Finding the strain along [0001] under uniaxial stress at which Ga3AlAs4 (P3m1) reaches a target maximum zone-centre phonon frequency without LO shift

We want the strain along [0001] under uniaxial stress at which Ga3AlAs4 (P3m1) has a maximum zone-centre phonon frequency without LO shift of 328.89 cm⁻¹. A tolerance of 1.00 cm⁻¹ is allowed. The runs use GFN1-xTB in tblite. Only -1.5, -0.75, 0, +0.75 and +1.5 % can be used as settings.

Starting at -0.75 % gives 333.95 cm⁻¹.

Too high. With one point the direction is unclear. A second run at +0.75 % gives 323.86 cm⁻¹.

The linear estimate from the last two runs is about 0.00 %. We take 0 %, the closest available setting. The result is 329.11 cm⁻¹.

The tolerance is met, and no further run is needed.